### Lattice parameter a of TiFe (CsCl type) as a function of pressure

The pressure is varied until the calculated lattice parameter a of TiFe (CsCl type) comes within 0.002 Å of 2.933 Å. All runs use PBE in Quantum ESPRESSO. The setting can take only the values 0, 2, 4 and 8 GPa, and no others are available for calculation.

The search begins at 0 GPa, where the result is 2.954 Å.

At this stage the result was too high. It is known that pressure usually shortens the lattice parameters. Accordingly, the search moved to 2 GPa, where the calculated value was 2.944 Å.

A linear estimate from the last two runs places the target near 4.2 GPa. The closest available setting is 4 GPa, which gives 2.934 Å.

This satisfies the tolerance. In total the search comprised three runs.